# The bulk modulus of crystals of space group P4/mmm that contain ruthenium: a search for a wanted value

We now ask which of 14 crystals of space group P4/mmm that contain ruthenium has a bulk modulus of 217 GPa, within 4 GPa. The bulk modulus is calculated with SevenNet-0 in SevenNet, one candidate at a time. Earlier calculations provide the formation energy of every candidate, which we collect here.

| candidate | formation energy (eV/atom) |
|---|---|
| TiNbAl2Ru4 | −0.7131 |
| Ni2Ru3 | 0.1313 |
| BaSrRu2O6 | −1.7634 |
| Al2CoRu | −0.6752 |
| Sr3Ru2SnO9 | −1.9133 |
| Sr2HfRuO6 | −2.5748 |
| Ba2RuSnO6 | −1.9876 |
| AlNi6Ru | −0.2026 |
| YVRu2 | −0.2857 |
| TaCo2Ru | −0.1978 |
| SrRu2PbO6 | −1.3542 |
| BaCaRu2O6 | −1.7248 |
| Al2CoCuRu2 | −0.2859 |
| Al4CuRu | −0.3434 |

To choose among the candidates, we use a trend seen in earlier results for crystals of space group P4/mmm that contain ruthenium: those with a higher formation energy mostly show a higher bulk modulus.

The calculation for Ni2Ru3 comes first and gives 251 GPa. We are above the target, and a crystal with a lower formation energy comes next: Al2CoRu, at −0.6752 eV/atom. Its result is 194 GPa. From a linear estimate based on the last two runs, the target should lie at a formation energy near −0.3498 eV/atom. The closest candidate left is Al4CuRu, with −0.3434 eV/atom. Its result is 109 GPa. The calculation for Al4CuRu moved away from the target. This shows that the formation energy is not the only thing that counts, and we continue. Since the value is too low, the next candidate should have a higher formation energy. We take AlNi6Ru, with −0.2026 eV/atom, which gives 218 GPa. Since this falls within the tolerance, this crystal is the answer, found after four runs.